# Matching a target effective electron mass within crystals of space group P3m1

Search among 10 crystals of space group P3m1 for an effective electron mass of 0.22 mₑ within 0.02 mₑ, calculating one candidate at a time with mBJ in VASP 6.6.1. Geometries come from an earlier relaxation with r2SCAN.

The table gives the band gap of each candidate, taken from earlier calculations.

| candidate | band gap (eV) |
|---|---|
| Zn4SiGeO8 | 4.24 |
| Zn4CdS5 | 2.81 |
| Mg2Hg2SeS3 | 1.52 |
| Ga2BSbAs2 | 1.32 |
| ZnHgTeSe | 0.52 |
| MgPbS2 | 2.03 |
| ZnPbS2 | 1.64 |
| Mg4Te2SeS | 2.86 |
| HgPbS2 | 1.63 |
| CdPbS2 | 2.19 |

Earlier results for crystals of space group P3m1 show that those with a larger band gap mostly have a larger effective electron mass. This guides the choice.

Beginning with MgPbS2, the result is 0.65 mₑ. The result is too high, so ZnHgTeSe follows, its band gap smaller at 0.52 eV. Result 0.09 mₑ. The result is too low, so Ga2BSbAs2 follows, its band gap larger at 1.32 eV. Result 0.22 mₑ. That meets the target. The search ends with this crystal after three runs.